Matching a required density within crystals that contain tantalum

This section searches 17 crystals that contain tantalum for a density of 9.91 g/cm³ ± 0.10 g/cm³. Calculations use MACE-MPA-0+D3(BJ) in MACE 0.3.16, one candidate at a time.

Known values of mean atomic mass for all candidates:

```
candidate	structure	mean atomic mass (u)
CsLiTa2O6	Amm2	59.77
TaAgO3	cubic perovskite	67.36
SrLaTaZnO6	F-43m	56.89
Ba2TaGaN4	P4mm	72.67
Na2TaNbO6	P4/mmm	41.58
TaBiO4	Cmc2_1	75.65
LuScTa2O8	P2	59.15
TaCuN2	R-3m	68.13
TaPb2BiO6	C2/m	90.03
Ba3SrTa2O9	P-3m1	67.03
TaNbO5	C2/m	50.55
TaNbP2O8	Immm	38.65
Na2TaNbO6	R3m	41.58
TaNbO5	P2_1/m	50.55
TaNbO5	I4mm	50.55
LaTaPb2O6	R-3	83.03
Rb2TaNbO6	Pm	54.08
```

Trend used for selection, valid for crystals that contain tantalum: a higher mean atomic mass usually goes with a higher density, according to earlier results.

First calculated: LuScTa2O8, with a density of 8.13 g/cm³.

The result falls short of the target. The next choice, Ba2TaGaN4, has a higher mean atomic mass of 72.67 u and gives 7.39 g/cm³.

For Ba2TaGaN4, the deviation from the target increased despite the trend in mean atomic mass. The rule of thumb does not hold in every case. Since the value is below the target, TaPb2BiO6 is chosen for its higher mean atomic mass (90.03 u). Result: 9.85 g/cm³.

This crystal is the one that was looked for.